### Finding the pressure at which TiSi2 (Fddd) reached a chosen mean nearest-neighbour distance

The aim of this part was to find the pressure at which the mean nearest-neighbour distance of TiSi2 (Fddd) reached 2.5169 Å, within 0.0020 Å. To answer this, calculations were run with r2SCAN in VASP. Calculations could be done only for the settings 0, 2.5, 5 and 7.5 GPa, and no values between or beyond these were available.

The search began at 0 GPa, with a result of 2.5285 Å. At this point the value was too high. From physics, pressure usually brings the atoms closer together. Following this, 5 GPa was run next and gave 2.5062 Å.

A linear estimate based on the last two runs gave about 2.6 GPa. The run at the nearest available setting, 2.5 GPa, gave 2.5170 Å. This result was close enough to the target of 2.5169 Å, and the search was stopped after three runs.